The pressure at which Li13Sn5 (P-3m1) reaches a target density

Calculations with SevenNet-0 in SevenNet locate the pressure at which the density of Li13Sn5 (P-3m1) comes to 3.90 g/cm³, accepting a deviation of 0.05 g/cm³. We compute this quantity only at 0, 3, 6 and 9 GPa.

At 9 GPa, the calculation yields 4.21 g/cm³. The value so far is too high. Since pressure raises the density, the next run uses 6 GPa, which gives 4.01 g/cm³.

A linear estimate from the last two runs puts the target near 4.4 GPa, so we run at 3 GPa, the closest available setting, and obtain 3.77 g/cm³. The neighbouring settings 3 GPa and 6 GPa bracket the target of 3.90 g/cm³, yet both results lie outside the tolerance. Setting 6 GPa comes closest at 4.01 g/cm³. Linear interpolation between the two places the target near 4.6 GPa.

For reference, the table below gives each run in chronological order.

| pressure (GPa) | density (g/cm³) |
|---|---|
| 9 | 4.21 |
| 6 | 4.01 |
| 3 | 3.77 |